## Screening crystals of space group P-6m2 for a target density

For 11 crystals of space group P-6m2, the aim is to find one with a density of 2.158 g/cm³ (tolerance 0.300 g/cm³). The density was obtained one candidate at a time, using MACE-MPA-0 in MACE 0.3.16.

Already known for each candidate is the mean atomic mass, as listed here:

| candidate | mean atomic mass (u) |
|---|---|
| HfNb3N4 | 64.15 |
| NaLiS2 | 23.51 |
| Cr2WP3 | 63.46 |
| RuMo3N4 | 55.62 |
| BaSrZn2Ge2 | 83.50 |
| KSr2AsCl2 | 60.03 |
| Ru4WMo3 | 109.50 |
| SrPt2PbO6 | 78.10 |
| SiGe | 50.36 |
| MnAlIn2O6 | 40.76 |
| Sc2MoN2O2 | 35.12 |

The choice was guided by a trend seen in earlier results for crystals of space group P-6m2: a higher mean atomic mass mostly comes with a higher density.

Starting with SiGe, a value of 3.829 g/cm³ is found.

Too high a value is obtained, so the search moves to a lower mean atomic mass. Sc2MoN2O2, at 35.12 u, gives 4.624 g/cm³.

Contrary to the rule of thumb, Sc2MoN2O2 moved the result away from the target. Mean atomic mass alone does not decide the outcome, and the search goes on. To bring the result down, NaLiS2 was tried, having a lower mean atomic mass of 23.51 u. It gives 1.967 g/cm³.

The result lies within tolerance, so this is the crystal being searched for.